Screening crystals that contain mercury by band gap

Among 9 crystals that contain mercury, which one has a band gap of 2.01 eV (within 0.07 eV)? We compute candidates singly with LDA in Quantum ESPRESSO. Before these calculations, r2SCAN+D3(BJ) relaxes the crystal structures. The candidates and their known mean atomic masses:

| candidate | mean atomic mass (u) |
|---|---|
| HgPbS2 (R3m) | 118.0 |
| HgI (I4/mmm) | 163.7 |
| Hg2SO4 (P2/c) | 71.0 |
| HgH4C3I2N (P-1) | 46.2 |
| HgBr (I4/mmm) | 140.2 |
| Hg2TeO3 (Pma2) | 96.1 |
| HgH4C3NCl2 (P-1) | 29.6 |
| HgO (Pnma) | 108.3 |
| HgPbS2 (P3m1) | 118.0 |

Earlier results on crystals that contain mercury guide the search. In that group, crystals whose mean atomic mass is higher mostly have a smaller band gap. HgH4C3NCl2 comes first. Its band gap is 2.44 eV. The result exceeds the target. Next comes Hg2SO4, whose mean atomic mass is higher at 71.0 u, and it yields 1.89 eV. Fitting a straight line to the last two results places the target at a mean atomic mass of about 62.0 u. HgH4C3I2N, at 46.2 u, is the closest of those left, and its result is 2.03 eV. The result satisfies the target 2.01 eV, so the search ends here. It takes three runs.